Screening crystals that contain sulfur for a target band gap

Among 13 crystals that contain sulfur, one with a band gap of 1.09 eV, within 0.09 eV, is sought. Calculations use AM05 in Elk, one candidate per run. Structural relaxation was done separately, with PBEsol, before these runs. The candidates, with their known mean atomic mass:

| candidate | structure | mean atomic mass (u) |
|---|---|---|
| MgCd3SeS3 | R3m | 67 |
| ZnS | zinc blende | 49 |
| PdS | P4_2/mmc | 69 |
| ZnS | P6_3mc | 49 |
| Sr3SO2 | P-3m1 | 54 |
| HgS | P6_3mc | 116 |
| ZnIn2S4 | I-4 | 60 |
| Li2CuAgS2 | P-6m2 | 42 |
| MoSn3S8 | R-3m | 59 |
| Zn4TeSe2S | Pmm2 | 72 |
| In2CS | P3m1 | 68 |
| GeSnS2 | P4/mmm | 64 |
| ZnS | wurtzite | 49 |

In earlier results for crystals that contain sulfur, the mean atomic mass and the band gap mostly move in opposite directions. A candidate with a higher mean atomic mass is therefore expected to have a smaller band gap. First run: Sr3SO2, giving 2.21 eV. Zn4TeSe2S follows, chosen for its higher mean atomic mass of 72 u. Result: 1.14 eV. The target is met within the tolerance, and this crystal ends the search.